# Determination of the pressure that gave Au2S (Pn-3m) the wanted lattice parameter a

At which pressure does the lattice parameter a of Au2S (Pn-3m) come to 5.2065 Å, within 0.0040 Å? rMS-RPBEl calculations in VASP were used to find out. Only the settings 0, 1, 2 and 4 GPa were available for runs.

The starting point was 1 GPa. The result was 5.2668 Å.
Because pressure usually shortens the lattice parameters, and because the value so far was too high, the search continued with 4 GPa. This run gave 5.2045 Å.
The tolerance was met, and the search ended here.
For reference, interpolating between the runs gave about 3.90 GPa for exactly 5.2065 Å.